For LiAuO (Fddd), the pressure is sought at which the lattice parameter c equals 9.238 Å to within 0.020 Å. The lattice parameter c is calculated with PET-MAD-S 1.6 using UPET 0.3.1. Calculations could be carried out only at the following settings: 0, 5, 10, 15 and 20 GPa.

At 0 GPa, the result was 9.754 Å. It is known that pressure usually shortens the lattice parameters. As the present value is too high, the search moved to 10 GPa, which gave 9.423 Å.

According to a linear estimate based on the last two runs, the target lies at about 15.6 GPa. The nearest possible setting is 15 GPa, and it gave 9.294 Å. The last step went in the right direction but not far enough. The next run, at 20 GPa, gave 9.180 Å. The target of 9.238 Å is bracketed by the results for 15 GPa and 20 GPa, which are neighbours among the available settings. Both miss the tolerance, so no setting is accepted. The result for 15 GPa is the closest, at 9.294 Å. By linear interpolation the target would be reached at about 17.5 GPa.

The runs described above are listed below in the order in which they were carried out.

| pressure (GPa) | c (Å) |
|---|---|
| 0 | 9.754 |
| 10 | 9.423 |
| 15 | 9.294 |
| 20 | 9.180 |